Calculations with r2SCAN, run in VASP, are used here to find the strain along [110] under uniaxial stress that brings the mean nearest-neighbour distance of W (bcc) to 2.7475 Å within 0.0010 Å. Here the choice is restricted: a run can be set up at -1.5, -1, -0.5 and 0 %, but nowhere else.

To begin with, a calculation at -0.5 % yields 2.7395 Å. The result so far is too low, and physics points the way: stretching a crystal usually moves its atoms apart. Moving accordingly to 0 % gives 2.7476 Å. With that, the target of 2.7475 Å is met within the tolerance after two runs.